### Finding the biaxial strain in the (001) plane at which Th2SbN2 (I4/mmm) reaches a target density

The question is at which biaxial strain in the (001) plane the density of Th2SbN2 (I4/mmm) reaches 9.470 g/cm³, within 0.020 g/cm³. This can be answered with calculations using PBEsol in the unnamed code. Of all the settings one might want, only -3, -2, -1 and 0 % can actually be computed.

Starting at 0 %, the calculation gives 9.300 g/cm³. Here it helps to recall that stretching a crystal usually lowers its density. The value is currently too low, so the next run uses -2 % and gives 9.511 g/cm³.

The target lies between the results at -2 % and 0 %, so the next run is at -1 %, between the two. It gives 9.404 g/cm³. The neighbouring settings -2 % and -1 % give results on either side of 9.470 g/cm³, but both miss the tolerance, and there is nothing in between to try. The better of the two is -2 %, with 9.511 g/cm³. Linear interpolation between them suggests the target would be reached at about -1.6 %.

To keep track, this table collects each run mentioned above in chronological order.

| strain (%) | density (g/cm³) |
|---|---|
| 0 | 9.300 |
| -2 | 9.511 |
| -1 | 9.404 |